Among 8 crystals that contain tellurium, the aim is one with a minimum direct gap of 1.8 eV, give or take 0.1 eV. The minimum direct gap is calculated with HSE06@PBE in GPAW for one candidate after another. Before these calculations, the crystal structures had been relaxed with PBE.

The table below lists the mean atomic mass of each candidate, known beforehand.

\begin{tabular}{lrr}
\hline
candidate & structure & mean atomic mass (u) \\
\hline
ZnCd3Te4 & P-43m & 114.13 \\
YInTe3 & Cc & 117.31 \\
Lu4Te3O3 & Cm & 113.07 \\
Na2Li2TeSe3 & P3m1 & 53.05 \\
ZnCdTe2 & P6\_3mc & 108.25 \\
Zn4Te2SeS & Cm & 78.47 \\
Na4TeO5 & P-1 & 29.96 \\
WTeO6 & P4mm & 50.93 \\
\hline
\end{tabular}

Earlier results for crystals that contain tellurium show that those with a higher mean atomic mass mostly have a smaller minimum direct gap, which helps guide the choice.

1. The search starts with ZnCd3Te4, which gives 1.4 eV.
2. Since the value is below the target, Lu4Te3O3 follows, its mean atomic mass of 113.07 u being lower. It returns 1.7 eV.

That matches the target of 1.8 eV, so this crystal is the one sought.